This entry records a search among 12 crystals of space group Pm that contain germanium for one with a density of 5.92 g/cm³, to within 0.30 g/cm³. Candidates are calculated one after another using PBEsol in VASP 6.6.1. The following table gives the known mean atomic mass of each candidate.

```
candidate	mean atomic mass (u)
Ni2PdRuGe4	77
ZrHf3Si2Ge2	104
Co3Ni3Si2Ge	54
TiNi3Si3Ge	48
Si2Ge3SnPbC	76
CoNi2AgGe4	72
Zr4GeP7	55
K2GeSnCl6	48
Zr2Ni2Si3Ge	57
Co2Pd2Si3Ge	61
ZrTi2GeO8	32
NiPd2PtGe4	95
```

In earlier work on crystals of space group Pm that contain germanium, crystals with a higher mean atomic mass have mostly shown a higher density. The next candidate is chosen with this in mind.

1. Starting with CoNi2AgGe4, the result was 8.44 g/cm³.
2. As the value is too high, the search moved to a lower mean atomic mass, choosing TiNi3Si3Ge (48 u). The calculation gave 6.09 g/cm³.

This identifies the crystal in question, and no further candidates were examined.